Tuning the minimum optical phonon frequency of TiGa (P4/mmm) by strain along [001] under uniaxial stress

For TiGa (P4/mmm), the strain along [001] under uniaxial stress is sought at which the minimum optical phonon frequency equals 169 cm⁻¹ within a tolerance of 1 cm⁻¹. The minimum optical phonon frequency is calculated with MACE-MPA-0 using MACE 0.3.16. Calculations are available only at -2.4, -1.2, 0, +1.2 and +2.4 %.

The search begins at 0 %, where the result is 163 cm⁻¹.

Since the result falls short of the target and the direction of the dependence is not yet known, a further run follows at −2.4 %. The result there is 173 cm⁻¹.

A straight line through the last two runs reaches the target at about −1.4 %. The nearest available setting lies at −1.2 %, where the result is 168 cm⁻¹.

This is within the tolerance of the target, and the search ends here.